# Looking through crystals of space group Imm2 for the Debye temperature we are after

We have 11 crystals of space group Imm2. We want one with a Debye temperature of 559 K, give or take 10 K. Each candidate is calculated separately with MACE-MPA-0 in MACE 0.3.16. The table below lists the mean nearest-neighbour distance for each candidate. These values come from earlier calculations.

| candidate | mean nearest-neighbour distance (Å) |
|---|---|
| Mg7Se6S | 2.566 |
| TaNbP2 | 2.515 |
| AlIn4AsP4 | 2.541 |
| Pd3Rh5Mo | 2.692 |
| ZrSi4Ge4C | 2.277 |
| ZrHfVN3 | 2.012 |
| Al3Ga2AsN4 | 1.992 |
| CoNiMoSi6 | 2.354 |
| In4BAsP4 | 2.459 |
| Ti3MoN2 | 2.048 |
| HfTi3NbN5 | 2.133 |

Among crystals of space group Imm2, earlier results link the two properties. A larger mean nearest-neighbour distance mostly comes with a lower Debye temperature. That guides the next choice.

We calculate TaNbP2 first and get 489 K.

That is too low. So we want a crystal whose mean nearest-neighbour distance is smaller. We take CoNiMoSi6, with a mean nearest-neighbour distance of 2.354 Å. It gives 515 K.

A linear estimate from the last two points says the mean nearest-neighbour distance should be about 2.082 Å. The closest remaining candidate is Ti3MoN2, with 2.048 Å. Its result is 561 K.

That result falls inside the tolerance. The search ends here with this crystal, after three runs.